We calculate the ionisation energy of 10 films that contain phosphorus one by one with HSE06+D3(BJ) in VASP 6.6.1 until one lands within 0.020 eV of 5.241 eV. The structures are relaxed with PBEsol first and then used as they are. Earlier calculations give the band gap of each candidate, as listed below.

| candidate | crystal structure | film | band gap (eV) |
|---|---|---|---|
| AlGa3As2P2(11-20) | R3m | 9.8 Å | 1.470 |
| Al2PN(11-20) | P3m1 | 6.9 Å | 2.403 |
| BP(10-10) | wurtzite | 11.0 Å | 1.265 |
| Na3AlP2(001) | Ibam | 9.0 Å | 1.717 |
| GaInSbP(11-20) | R3m | 6.4 Å | 0.820 |
| AlGaSbP(11-20) | P3m1 | 6.1 Å | 1.033 |
| Al5As4P(100) | Imm2 | 4.0 Å | 2.702 |
| AlGaPN(11-20) | P3m1 | 7.0 Å | 2.022 |
| GaInAsP(11-20) | P3m1 | 8.1 Å | 2.115 |
| AlTlAsP(11-20) | P3m1 | 10.3 Å | 1.153 |

The choice draws on earlier results for films that contain phosphorus: where the band gap is larger, the ionisation energy is mostly higher as well.

First, AlGa3As2P2(11-20) yields 5.657 eV.

The result exceeds the target. We move to a smaller band gap and take AlGaSbP(11-20) (1.033 eV), which yields 5.446 eV.

Above target. Next comes GaInSbP(11-20), with a smaller band gap (0.820 eV), and the result is 5.253 eV.

GaInSbP(11-20) lands at 5.253 eV, within tolerance, and ends the search after three runs.